At which thickness of a film with (110) faces does the minimum direct gap of AgGaS2 (I-42d) reach 3.41 eV, within 0.02 eV? We answer this with PBE0@PBE calculations in GPAW. A relaxation with r2SCAN provides the crystal structures for these calculations. We pick the answer from 6, 10, 14 and 18 Å, because those are the only settings we can run.

At 18 Å, the first calculation yields 3.30 eV.

Our first run sits at an extreme setting, and its value comes out too low. Only settings on one side remain, so we try 14 Å next, which gives 3.42 eV. The result falls within the tolerance, and we stop after two runs.